### Formation energy of crystals of space group Cmmm: search for a target value

The search looks among 15 crystals of space group Cmmm for one with a formation energy of -1.78 eV/atom, within 0.10 eV/atom. Candidates are calculated one by one with r2SCAN in the unnamed code. The following values of volume per atom come from earlier calculations on the candidates.

| candidate | volume per atom (Å³) |
|---|---|
| TaNb | 18.06 |
| TaW7 | 16.11 |
| Ta5W | 17.64 |
| NbAl6W | 15.28 |
| Ba3Ni | 49.33 |
| AlWSe4 | 22.47 |
| AlWO4 | 9.90 |
| Nb3Au | 17.71 |
| Y3TiN4 | 13.17 |
| CrMoO6 | 13.72 |
| Al3Ir5 | 13.85 |
| AlWS4 | 19.04 |
| GeSnO4 | 10.67 |
| Ta3VC4 | 10.64 |
| TaNb3O8 | 11.81 |

Among crystals of space group Cmmm, a larger volume per atom has mostly gone with a higher formation energy in earlier results. The search uses this to pick the next candidate. The search starts with CrMoO6, which gives -1.60 eV/atom. This is too high, so a crystal with a smaller volume per atom is next: TaNb3O8, at 11.81 Å³. It gives -2.78 eV/atom. The result falls short of the target. Y3TiN4, whose volume per atom is larger at 13.17 Å³, follows and gives -1.84 eV/atom. The search ends with this crystal, which meets the target of -1.78 eV/atom after three runs.